## Search over pressure for a target maximum atomic spin moment in Fe2CoNi3Pt2 (Pmmm)

At which pressure does the maximum atomic spin moment of Fe2CoNi3Pt2 (Pmmm) reach 2.876 μB, within 0.004 μB? Calculations with PBEsol in VASP 6.6.1 answer this. Runs are possible only at 0, 4, 8 and 16 GPa.

A first calculation at 0 GPa returns 2.917 μB. Too high: that was the outcome of the first run, made at the end of the available range. With the search now confined to one side, 4 GPa is tried next and gives 2.896 μB. From the last two results, a straight line suggests roughly 7.8 GPa. The nearest choice is 8 GPa, which gives 2.874 μB. The target of 2.876 μB is met within the tolerance, and the search is complete after three runs.